### Finding the pressure that gives ZnAu (CsCl type) a target density

We want the density of ZnAu (CsCl type) to come to 14.36 g/cm³, give or take 0.06 g/cm³, and we look for the pressure that does this. Each run is a PBE calculation in Quantum ESPRESSO. We can only run the calculation at the following settings: 0, 4, 8 and 12 GPa.

The first run, at 12 GPa, gives 14.67 g/cm³. So far the result is too high. We know that pressure raises the density, and this tells us which side to move to. The next setting is 8 GPa, and it gives 14.33 g/cm³. This matches the target of 14.36 g/cm³ within the tolerance, so the search stops after two runs.